For MgS (rock salt), the biaxial strain in the plane normal to [111] is sought at which the volume per atom equals 17.08 Å³ within 0.04 Å³. The search uses PBEsol as implemented in the unnamed code. The available runs are restricted to -2.5, -2.08, -1.67, -1.25, -0.83, -0.42, 0, +0.42, +0.83, +1.67, +2.08 and +2.5 %.

The first run, at +0.83 %, gives 17.60 Å³. It is known that stretching a crystal usually gives it more volume. With the present value too high, the search therefore moves to 0 %, which returns 17.39 Å³. The last two points, joined by a straight line, meet the target at around -1.23 %. Taking the nearest available setting, -1.25 %, the result is 17.08 Å³. The result is within tolerance, which concludes the search.